**Which biaxial strain in the (0001) plane gives the wanted maximum zone-centre phonon frequency without LO shift for Si3Ge (R3m)**

Target: a maximum zone-centre phonon frequency without LO shift of 463.4 cm⁻¹ for Si3Ge (R3m), within 1.0 cm⁻¹. The setting to vary is the biaxial strain in the (0001) plane. All runs use PBE in CP2K. The search is limited to 0, +1.5, +3 and +4.5 %. Runs cannot be made at any other setting.

The first run is at 0 %. It gives 485.4 cm⁻¹. The first run used the setting at one end of the range. Its value was too high. Only settings on one side remain. The next run uses +1.5 %. It gives 472.8 cm⁻¹. The last two runs suggest, on a straight line, a setting of about +2.6 %. The nearest available one is +3 %. At +3 %, the value is 469.0 cm⁻¹. The last two runs define a straight line. It meets the target near +5.2 %. The run is made at +4.5 %, the nearest setting, and gives 463.2 cm⁻¹. This lies within the tolerance. The search took four runs.